We determine the strain along [0001] under uniaxial stress at which the band gap of ScInN2 (P-6m2) reaches 0.398 eV within 0.008 eV, using PBE calculations in FLEUR. The structures used here come from relaxations with PBEsol. We considered exclusively the values 0, +1.2, +2.4 and +3.6 %.

We start at 0 % and obtain 0.348 eV.

With the first run at an extreme setting falling short of the target, the search continues only toward the remaining side. At +1.2 %, the value is 0.399 eV.

The result agrees with the target of 0.398 eV within the tolerance, and the search is complete.